**Finding the biaxial strain in the (100) plane that gives B3As2P (Imm2) a chosen mean nearest-neighbour distance**

The aim is to find the biaxial strain in the (100) plane at which the mean nearest-neighbour distance of B3As2P (Imm2) reaches 2.022 Å, within 0.001 Å. Calculations with GFN1-xTB in tblite answer this. The search is restricted to 0, +0.8, +1.6 and +2.4 %, since runs are possible at these settings alone.

The initial setting is 0 %. It gives 2.004 Å.

The last result was too low. The correction follows from the fact that stretching a crystal usually moves its atoms apart. The next run was made at +0.8 %. This gave 2.013 Å.

A linear estimate from the last two results points to about +1.60 %. The run at +1.6 %, the closest available setting, gives 2.022 Å.

The result meets the target of 2.022 Å within the tolerance. No further run is needed, and the search ends after three runs.